Question: at which biaxial strain in the (110) plane does the strain normal to the plane of GaAs (zinc blende) reach −0.69 %, within 0.08 %? Answered with PBE calculations in GPAW. The available settings are -1.5, -0.75, +0.75 and +1.5 %, and no runs can be made at other values.

First run at −0.75 %: 0.42 %. The value so far is too high. Since a crystal that is stretched in a plane usually gets thinner across it, the next setting is +0.75 %, which gives −0.38 %. The last two points put the target near +1.33 % on a straight line. Run at +1.5 %, the nearest available, gives −0.73 %. This is within the tolerance, so the search ends.